Our target is a density of 5.585 g/cm³ for TiSn3Se8 (C2/m), within 0.007 g/cm³, and the setting to vary is the biaxial strain in the (100) plane. Each run is an r2SCAN+D3(BJ) calculation in VASP. The choice is limited, as the calculations can be carried out only at -1, 0, +1 and +2 %.

Starting at +1 %, we obtain 5.622 g/cm³. Because stretching a crystal usually lowers its density, a value that is too high points towards +2 %. Running that setting yields 5.581 g/cm³. The result is within the tolerance, so the search finishes after two runs. Exactly 5.585 g/cm³ would come at roughly +1.90 %, to judge by interpolating between the runs.